We search 11 crystals of space group P3m1 for a mean nearest-neighbour distance of 2.0778 Å, within 0.0200 Å, and calculate the mean nearest-neighbour distance for one candidate at a time with PBEsol in VASP. The following table gives the mean atomic mass for each candidate, which is known before the search.

| candidate | mean atomic mass (u) |
|---|---|
| Co2Pt3Ru2Si2Ge2 | 101 |
| KLuMgH6 | 27 |
| Zr2NbSiC4 | 44 |
| Zn2Pb2Te2SeS | 114 |
| ZrWMo4N6 | 62 |
| Co3Ni2Pd | 67 |
| CdSiCO | 42 |
| LuCuPI | 99 |
| Ga2NiAu | 99 |
| VCrWN3 | 55 |
| Ba3Sr2Ta2Nb2O15 | 57 |

To choose the next candidate, I rely on earlier results for crystals of space group P3m1: those with a higher mean atomic mass mostly have a larger mean nearest-neighbour distance.

1. The search opens with Co2Pt3Ru2Si2Ge2, which gives 2.4326 Å.
2. With the result above the target, we turn to a lower mean atomic mass. The candidate VCrWN3 has a mean atomic mass of 55 u and gives 2.0683 Å.

This matches 2.0778 Å within the tolerance, so the search ends here after two runs.